### Screening of crystals that contain oxygen for a given minimum direct gap

Target: minimum direct gap of 4.14 eV (tolerance 0.20 eV). Candidates: 12 crystals that contain oxygen. Method: PBE0, Quantum ESPRESSO, one candidate per run. The calculations use structures previously relaxed with PBEsol.

Known values of mean atomic mass for all candidates:

| candidate | structure | mean atomic mass (u) |
|---|---|---|
| Ta2O5 | Cmmm | 63.13 |
| B2O3 | P3_121 | 13.92 |
| BaCaTi2O6 | Fm-3m | 36.91 |
| SiO2 | P6_322 | 20.03 |
| CsReO4 | I4_1/amd | 63.85 |
| AgNO2 | Imm2 | 38.47 |
| SiO2 | P6_222 | 20.03 |
| Y2ScAlO6 | R-3 | 34.57 |
| KNO2 | Imm2 | 21.28 |
| NaNbO3 | Amm2 | 32.78 |
| RbNbO3 | Amm2 | 45.27 |
| LiO | P-6m2 | 11.47 |

The choice of the next candidate follows a trend seen in earlier results for crystals that contain oxygen: a higher mean atomic mass mostly comes with a smaller minimum direct gap.

First calculated: LiO, with a minimum direct gap of 5.23 eV. Too high. Next candidate with a higher mean atomic mass: KNO2 (21.28 u), result 5.33 eV. With KNO2, the search moved away from the target, showing that mean atomic mass is not all that counts. Since the value is above the target, NaNbO3 is chosen for its higher mean atomic mass (32.78 u). Result: 5.11 eV. The result exceeds the target. The next choice, AgNO2, has a higher mean atomic mass of 38.47 u and gives 4.03 eV. The crystal sought has been found, after four runs.